Tuning the density of MgSiAs2 (I-42d) by pressure

I now ask what pressure brings the density of MgSiAs2 (I-42d) to 3.66 g/cm³, allowing a tolerance of 0.01 g/cm³. To find out, I carried out a series of r2SCAN+D3(BJ)-ATM calculations in the unnamed code. Calculations are available only at the following settings: 0, 0.5, 1 and 2 GPa.

The run at 0 GPa, with which I began, gives 3.63 g/cm³.

It is known that pressure raises the density. With the current value too low, this points me towards 0.5 GPa, where the result is 3.66 g/cm³. With this result inside the tolerance, no further runs are needed. The search took two runs.